## Finding the biaxial strain in the (10-10) plane at which CdSe (wurtzite) reaches a target mean nearest-neighbour distance

We want a mean nearest-neighbour distance of 2.682 Å for CdSe (wurtzite), within 0.001 Å. The setting to change is the biaxial strain in the (10-10) plane. All runs are TPSS calculations in VASP. We can only run the calculation at -2, -1, 0, +1 and +2 %. No other settings are available.

Our first calculation is at -2 %. It yields 2.665 Å. With the value too low, and knowing that stretching a crystal usually moves its atoms apart, we choose 0 %. This run gives 2.682 Å. It is within the tolerance. So two runs were enough to reach the target.